The task is to identify which of 9 crystals of space group I4/mmm reaches a formation energy of −2.03 eV/atom within 0.06 eV/atom. Calculations with SevenNet-0+D3(BJ) in SevenNet treat one candidate at a time. The volume per atom of the candidates, as obtained in earlier calculations, is summarised in the following table.

| candidate | volume per atom (Å³) |
|---|---|
| Th2SeN2 | 20.3 |
| Zr2N2O | 18.0 |
| HgCl | 27.9 |
| Cs2AlInBr2Cl4 | 32.4 |
| Ba4Hf2TiPbO12 | 14.5 |
| HgF | 19.1 |
| HgBr | 30.6 |
| Ti2N2O | 14.1 |
| HgI | 35.1 |

Among crystals of space group I4/mmm, a larger volume per atom mostly goes with a higher formation energy, according to earlier results. The search makes use of this. Starting with Ba4Hf2TiPbO12, the formation energy is found to be −3.01 eV/atom. The result lies below the target. The search therefore moves to Th2SeN2, whose volume per atom is larger at 20.3 Å³, and obtains −2.00 eV/atom. This crystal matches the target −2.03 eV/atom, so the search stops here after two runs.